This section traces a search for the pressure at which the volume per atom of Ga3InAs2N2 (Pm) equals 16.814 Å³, within 0.100 Å³, based on PBE calculations performed in VASP 6.6.1. It should be kept in mind that the calculations were restricted to 0, 4, 8 and 12 GPa.

A first calculation at 0 GPa gives a value of 18.474 Å³. The current value is too high, and the physics offers a clear guide here: pressure lowers the volume per atom. Following this, the search turns to 8 GPa, where the value is 17.040 Å³.

That moved toward the target without reaching it. Continuing in the same direction to 12 GPa gives 16.506 Å³. The settings 8 GPa and 12 GPa are neighbours in the available range, and the target of 16.814 Å³ lies between their results, yet neither result falls within the tolerance. The closest is 8 GPa, with 17.040 Å³. A straight line between the two results would reach the target at about 9.7 GPa.